## Selecting from crystals that contain chlorine by mean nearest-neighbour distance

Task: among 12 crystals that contain chlorine, identify one whose mean nearest-neighbour distance is 3.238 Å to within 0.040 Å. The mean nearest-neighbour distance is obtained with r2SCAN calculations in VASP, one crystal at a time.

The mean atomic mass, already known for each candidate, is listed below.

| candidate | structure | mean atomic mass (u) |
|---|---|---|
| Tl3BiCl6 | Fm-3m | 103 |
| CsRbIn2Cl6 | F-43m | 66 |
| Mg2Ge2N3Cl3 | R3 | 34 |
| Zn2PCl | P3m1 | 49 |
| CsTlICl | P4mm | 125 |
| Sn2SbCl | P-6m2 | 99 |
| La3BiCl4O4 | I4mm | 69 |
| Tl2CdCl4 | I4/mmm | 95 |
| SnPbBiSbCl2O4 | Amm2 | 79 |
| Cs2NaInCl6 | Fm-3m | 62 |
| ZrPtP2Cl2 | P2/m | 70 |
| NaBCl4 | Cmcm | 29 |

In earlier results for crystals that contain chlorine, the mean atomic mass and mean nearest-neighbour distance mostly rise together, a higher mean atomic mass going with a larger mean nearest-neighbour distance. This shapes the choice. We begin with SnPbBiSbCl2O4, which gives 2.379 Å. The value is too low. Moving to a higher mean atomic mass, CsTlICl (125 u) gives 3.237 Å. This is the crystal we were looking for, so the search ends here.